## Finding the pressure that gives WSiC2 (P3m1) a chosen mean nearest-neighbour distance

I want to find the pressure at which WSiC2 (P3m1) has a mean nearest-neighbour distance of 1.9482 Å, within 0.0020 Å. For this I use PET-OMat-S in UPET 0.3.1. I can only run the calculation at 0, 4, 8 and 16 GPa, so I will restrict the search to these settings.

My first calculation is at 16 GPa. It gives 1.9080 Å. The value so far is too low. Since pressure usually brings the atoms closer together, I move to 8 GPa, which gives 1.9265 Å. Drawing a straight line through the last two results, I expect the target near -1.4 GPa. I take the closest available setting, 0 GPa, and get 1.9484 Å. That meets the target 1.9482 Å within the tolerance, and I stop.

For reference, here are all of these runs in the order I carried them out.

```
pressure (GPa)	mean nearest-neighbour distance (Å)
16	1.9080
8	1.9265
0	1.9484
```